This entry records a search for the pressure that brings the mean nearest-neighbour distance of Al3Ga5As8 (Cm) to 2.431 Å, with a tolerance of 0.004 Å. Each run uses r2SCAN in VASP 6.6.1. The settings open to calculation are limited to 0, 2, 4 and 8 GPa.

At 0 GPa, the first calculation gives 2.452 Å.
At this stage the result is too high. It is known that pressure usually brings the atoms closer together, so the search moved to 2 GPa, which gave 2.432 Å.
That is close enough to the target of 2.431 Å, and the search stops after two runs.